### Adjusting the longitudinal speed of sound of CdTe (zinc blende) by varying the share of Te replaced by S

In this example we ask at which share of Te replaced by S the longitudinal speed of sound of CdTe (zinc blende) reaches 4.94 km/s, within 0.07 km/s. We answer the question with calculations using Stillinger-Weber in LAMMPS. It should be kept in mind that runs are possible at 0, 25, 50, 75 and 100 % and at no other settings.

At 25 %, the calculated value is 3.69 km/s. This is too low. Since a single run does not tell us in which direction to go, we make a second run at 50 %, which gives 3.92 km/s.

Since the last step brought us closer without reaching the target, we continue in the same direction to 100 %. The result is 4.91 km/s. With this result the target is met within the tolerance. In total the search required three runs.